## Finding the isotropic strain that gives TeS2 (CdI2 type) its target volume per atom

This search fixes the isotropic strain for which TeS2 (CdI2 type) reaches a volume per atom of 22.7 Å³, give or take 0.1 Å³. Calculations: PBEsol, the unnamed code. The only settings we can calculate are -0.61, 0, +0.84 and +2.15 %.

At 0 % the calculation returns 22.1 Å³. We know that a stretched lattice has more volume per atom. With the value too low, the next setting is +2.15 %, and it returns 23.6 Å³. We fit a straight line to the last two runs, which hits the target near +0.86 %. The run at +0.84 %, closest to that, gives 22.7 Å³. This is within the tolerance, so the search stops here.

Below, every run from this note appears in the order of execution.

\begin{tabular}{lr}
\hline
strain (\%) & volume per atom (Å³) \\
\hline
0 & 22.1 \\
2.15 & 23.6 \\
0.84 & 22.7 \\
\hline
\end{tabular}